# Pressure needed for a given density in PbSe (CsCl type)

For PbSe (CsCl type), the pressure is sought at which the density comes to 10.18 g/cm³ (within 0.04 g/cm³). The runs use PBEsol in VASP 6.6.1. Only the settings 0, 2, 4 and 6 GPa are available for runs.

Starting at 0 GPa, the result is 9.33 g/cm³.

So far the value is too low, and pressure raises the density. Hence the next run uses 2 GPa. Result: 9.64 g/cm³.

By a straight line through the last two points, the target lies at about 5.5 GPa. 6 GPa is nearest and gives 10.19 g/cm³.

That is within the tolerance. The search stops here, after three runs.